# Tuning the volume per atom of In4AsP3 (Cm) by biaxial strain in the (001) plane

The target is a volume per atom of 27.08 Å³ for In4AsP3 (Cm), with a tolerance of 0.02 Å³. We vary the biaxial strain in the (001) plane and compute each setting with GFN1-xTB in tblite 0.8.0. We restrict the calculations to the settings 0, +0.5, +1 and +1.5 %, since the setup admits no others.

Starting at 0 %, we find 26.95 Å³. The current value is too low. Since stretching a crystal usually gives it more volume, the search moves to +0.5 %, which gives 27.07 Å³. This lies within the tolerance, and the search ends after two runs.